The search determines the pressure at which the band gap of SnO2 (rutile) reaches 0.99 eV to within 0.02 eV, using PBEsol calculations in the unnamed plane-wave code. The computed data cover only the settings -2, -1, 0, 0.3, 0.7, 1.5, 5, 7.5 and 10 GPa.

Initially, at 0 GPa, the value is 0.92 eV.

As the value is too low and the trend unknown, a second run at −1 GPa yields 0.87 eV.

A straight line through the last two runs reaches the target at about 1.40 GPa, and the nearest available setting, 1.5 GPa, gives 1.00 eV.

This is within the tolerance of the target, and the search ends.